Target: band gap of Si4SnC5 (R3m) at 1.001 eV ± 0.010 eV. Variable: biaxial strain in the (0001) plane. Method PBE, program VASP 6.6.1. Runs are available only at -1, -0.5, 0, +0.5 and +1 %.

Initial setting 0 %, result 1.067 eV. High by more than the tolerance. Second point at -1 %: 0.920 eV. A line through the last two results gives about -0.45 %. Nearest setting is -0.5 %, result 0.996 eV. That meets the tolerance. No further runs needed.